**Setting the volume per atom of PtSnS4 (P2/m) by varying the biaxial strain in the (100) plane**

We search for the biaxial strain in the (100) plane at which the volume per atom of PtSnS4 (P2/m) equals 19.81 Å³ within 0.02 Å³, using PBE+D3(BJ) in VASP. Runs can only be done at -2, -1, 0, +1 and +2 %. Nothing in between is available.

The search begins at 0 %, with a result of 20.03 Å³.
So far the result is too high. It is known that stretching a crystal usually gives it more volume. This points to −1 % as the next setting, and it gives 19.92 Å³.
Joining the last two results by a straight line gives about −2.0 % for the target. At −2 %, the nearest setting, the result is 19.81 Å³.
This lies within the tolerance, and the search ends.